Among 10 crystals of space group Cm, one with a band gap of 0.8 eV (tolerance 0.1 eV) is sought. Candidates are calculated one after the other with LDA in Quantum ESPRESSO. Structural relaxation had been done separately, with r2SCAN, prior to the calculations reported here.

Each candidate's mean atomic mass, which is known beforehand, is given below.

\begin{tabular}{lr}
\hline
candidate & mean atomic mass (u) \\
\hline
Co2Ni & 59 \\
TiRuW2O8 & 54 \\
TaMo2Si5Ge & 65 \\
TaNbAl2O8 & 38 \\
W3MoO12 & 52 \\
ScInN2 & 47 \\
Hf3VO8 & 60 \\
NbMo2Si5Ge & 55 \\
VMo2Si5Ge & 51 \\
CaMg3Se4 & 54 \\
\hline
\end{tabular}

Earlier results for crystals of space group Cm show that those with a higher mean atomic mass mostly have a smaller band gap. This guides the choice of the next candidate.

For TiRuW2O8, the first crystal calculated, the result is 0.0 eV.

That is below the target, so we choose VMo2Si5Ge, whose mean atomic mass of 51 u is lower. It gives 0.0 eV.

To bring the value up, we go to a lower mean atomic mass. The candidate ScInN2, at 47 u, gives 0.8 eV.

This crystal therefore meets the requirement, which completes the search.